Screening sheets that contain iodine for a set ionisation energy

We search 10 sheets that contain iodine for an ionisation energy of 9.65 eV, allowing 0.10 eV either way. One candidate at a time, the ionisation energy is calculated with PBE0@PBE in GPAW 26.7.0. For the geometry, we relied on structures that had already been relaxed with PBE+D3(BJ). Here are the values of band gap for the candidates, known from earlier calculations.

| candidate | form | band gap (eV) |
|---|---|---|
| YIO | 2 layers | 5.277 |
| IO3 | single layer | 4.136 |
| MgPb3I8 | 2 layers | 3.895 |
| LiIO4 | 2 layers | 4.769 |
| NaGeI3 | 2 layers | 4.117 |
| PbI2 | 3 layers | 3.700 |
| BiSbI6 | single layer | 3.606 |
| BiI3 | 3 layers | 3.759 |
| MgCdI4 | single layer | 3.985 |
| TeI | single layer | 2.207 |

Earlier results show that, for sheets that contain iodine, the ionisation energy is mostly higher where the band gap is larger. This is the rule we use to pick candidates. Starting with TeI, we find an ionisation energy of 6.25 eV. The result is below the target. We therefore move to a larger band gap and try IO3 (4.136 eV), which gives 9.62 eV. That makes this crystal the one we wanted, and the search is done.